We are looking for a crystal with an ionisation energy of 6.7 eV, give or take 0.1 eV, among 8 films with (110) faces. Each candidate is calculated in turn with PBE+D2, using Quantum ESPRESSO. Before these calculations, all structures were relaxed with PBE.

For each candidate, the band gap from previous calculations is listed below.

| candidate | crystal structure | film | band gap (eV) |
|---|---|---|---|
| InAs(110) | – | 13 Å, As at the surface | 0.489 |
| In3SbAs2(110) | – | 13 Å, Sb at the surface | 0.260 |
| InSb(110) | – | 9 Å, Sb at the surface | 0.702 |
| Si2N2O(110) | Cmc2_1 | 14.2 Å | 3.686 |
| In2SbAs(110) | – | 9 Å, As at the surface | 0.564 |
| ZrSiO4(110) | F-43m | 11.7 Å | 1.006 |
| SiSn(110) | zinc blende | 10.7 Å, H-capped | 0.940 |
| In3As2P(110) | – | 13 Å, P at the surface | 0.488 |

The choice is steered by earlier results for films with (110) faces, in which band gap and ionisation energy mostly rise together, a larger band gap going with a higher ionisation energy.

The calculation for In3SbAs2(110), the first candidate, gives 4.5 eV.

Since that is too low, Si2N2O(110) is run next for its larger band gap (3.686 eV). It gives 6.7 eV.

This is the crystal we were looking for, so the search stops here.